**Finding the thickness of a film with (0001) faces that gives ZnSnO3 (R-3) a chosen electron affinity**

We want to know the thickness of a film with (0001) faces at which ZnSnO3 (R-3) has an electron affinity of 5.304 eV, to within 0.050 eV. The runs below were done with PBE in Quantum ESPRESSO 7.5. Results can be looked up for the settings 4.8, 9.5, 14.3 and 19.1 Å, but not for any intermediate setting.

A first calculation at 4.8 Å yields 4.342 eV. The first run was made at an extreme setting, and the result was below the target. Only one side of the range is left to try. With 14.3 Å the value is 5.160 eV. Right direction, not far enough. The next run is at 19.1 Å, which gives 5.284 eV. This meets the target within the tolerance. In total the search took three runs.